**A wanted band gap sought among crystals of space group P-4m2**

A band gap of 1.656 eV, to within 0.070 eV, is the aim of a search among 11 crystals of space group P-4m2. Candidates are calculated one at a time with SCAN+rVV10 in VASP. Known values of the mean atomic mass are given for all candidates in the following table.

\begin{tabular}{lr}
\hline
candidate & mean atomic mass (u) \\
\hline
Zn3HgSe4 & 89.1 \\
In2BiSb & 140.1 \\
Al3CuAs2S2 & 44.8 \\
Al3CuP2Te2 & 57.7 \\
In3AuSb2Te2 & 130.0 \\
Al5GaSb6 & 77.9 \\
In3AsP2 & 80.2 \\
Al5GaAs6 & 54.5 \\
In2BiP & 117.4 \\
KIn3Sb2Te2 & 110.3 \\
GaBN2 & 27.1 \\
\hline
\end{tabular}

For crystals of space group P-4m2, a higher mean atomic mass has mostly been found together with a smaller band gap. The next candidate is chosen on this basis.

1. For In3AuSb2Te2, taken first, the band gap is found to be 0.000 eV.
2. This is too low, so a crystal with a lower mean atomic mass is taken next: Al5GaSb6, with 77.9 u. It gives 1.123 eV.
3. From a linear estimate through the last two results, the target corresponds to a mean atomic mass of about 53.2 u. The closest remaining candidate is Al5GaAs6, with 54.5 u, which yields 1.670 eV.

The crystal sought is thus found after three runs.